The task is to find the pressure at which the transverse speed of sound of Au (fcc) reaches 1.32 km/s, within 0.01 km/s. We answer it with PBEsol calculations in VASP 6.6.1. Here the available settings are 0, 3, 6 and 12 GPa, and results exist for no others.

The search opens with a run at 6 GPa, which gives 1.22 km/s. The result falls short of the target, and one run cannot tell us which way to go. A second run at 0 GPa gives 1.11 km/s. A straight line through the last two runs reaches the target at about 11.5 GPa. The nearest available setting is 12 GPa, which gives 1.31 km/s. With this result inside the tolerance, the search is finished.